This section looks for a crystal among 14 chlorine-doped crystals whose change in volume per atom is -0.95 %, give or take 0.20 %. Candidates are calculated one by one with PET-MAD-S 1.6 in UPET 0.3.1. Earlier calculations give the distance to the site's neighbours of each candidate, as listed below.

\begin{tabular}{lrrr}
\hline
candidate & crystal structure & defect & mean distance to neighbours (Å) \\
\hline
Ti5WC6 & C2/m & Cl-doped, cell of 36 atoms & 2.4420 \\
Ni3P & I-4 & Cl-doped, cell of 32 atoms & 2.3990 \\
Nb2WCN2 & P3m1 & Cl-doped, cell of 24 atoms & 2.3753 \\
HfNbCN & R3m & Cl-doped, cell of 28 atoms & 2.5501 \\
HfTaC2 & R-3m & Cl-doped, cell of 28 atoms & 2.5420 \\
ThGeTe & I4/mmm & Cl-doped, cell of 30 atoms & 3.4819 \\
Pb2SeS & P4/mmm & Cl-doped, cell of 32 atoms & 3.2196 \\
ZnCd3S4 & P-43m & Cl-doped, cell of 32 atoms & 2.7142 \\
PdTe & NiAs type & Cl-doped, cell of 32 atoms & 2.9107 \\
NbS & NiAs type & Cl-doped, cell of 36 atoms & 2.7471 \\
MoP & WC type & Cl-doped, cell of 36 atoms & 2.5286 \\
Zr2SN2 & C2/m & Cl-doped, +2.4\% biaxial strain in the (11-20) plane, cell of 35 atoms & 3.2270 \\
Zn3Hg3Se2S4 & P3m1 & Cl-doped, cell of 36 atoms & 2.8850 \\
CuPN2 & I-42d & Cl-doped, cell of 32 atoms & 2.1866 \\
\hline
\end{tabular}

Looking at earlier results for chlorine-doped crystals, a larger distance to the site's neighbours usually comes with a smaller change in volume per atom. The search makes use of this.

The first candidate is Cl-doped HfTaC2, with a change in volume per atom of 3.55 %.

That is too high, so we turn to a crystal with a larger distance to the site's neighbours: Cl-doped Zr2SN2, whose distance to the site's neighbours is 3.2270 Å. It gives 0.32 %.

Too high, so a larger distance to the site's neighbours is called for. The next choice is Cl-doped ThGeTe, at 3.4819 Å, and it yields -1.02 %.

That settles it: this is the crystal the search set out to find.